### Searching crystals that contain hafnium for a target Debye temperature

Which of 8 crystals that contain hafnium has a Debye temperature of 617.4 K, within 10.0 K? The Debye temperature is calculated with MACE-MPA-0 in MACE 0.3.16, one candidate at a time.

Known volumes per atom of the candidates, from earlier calculations:

| candidate | structure | volume per atom (Å³) |
|---|---|---|
| HfVO4 | P2_1/c | 11.55 |
| Sc5HfFeSb2 | Amm2 | 21.70 |
| Hf2NbCr2N5 | R3m | 10.38 |
| Zr2Hf2C3N | R3m | 12.62 |
| HfGeO4 | I4_1/amd | 11.86 |
| ZrHfTi2Si4 | Pm | 16.16 |
| HfCu2Se3 | C2/m | 21.55 |
| HfCr5CN5 | P3m1 | 8.94 |

In earlier results for crystals that contain hafnium, volumes per atom and Debye temperatures mostly move in opposite directions, a larger volume per atom going with a lower Debye temperature. This guides the choice.

1. First: HfVO4, giving 542.5 K.
2. Too low, hence HfCr5CN5, with volume per atom 8.94 Å³, which is smaller. It gives 619.5 K.

So this crystal is the one sought.